At which pressure does MoC (WC type) have a minimum optical phonon frequency of 546.0 cm⁻¹? Tolerance 2.0 cm⁻¹. Runs use PET-OMat-S in UPET. Settings are limited to 0, 3, 6, 9 and 12 GPa. Other values cannot be run.

First run at 3 GPa: 557.6 cm⁻¹. Too high. Probe at 9 GPa to find the direction. It gives 577.8 cm⁻¹. From a straight line through the last two results: about −0.4 GPa. Nearest setting, 0 GPa, gives 547.0 cm⁻¹. Close enough to 546.0 cm⁻¹. Search done after three runs.

Table of runs, in order:

| pressure (GPa) | min. optical phonon at Γ (cm⁻¹) |
|---|---|
| 3 | 557.6 |
| 9 | 577.8 |
| 0 | 547.0 |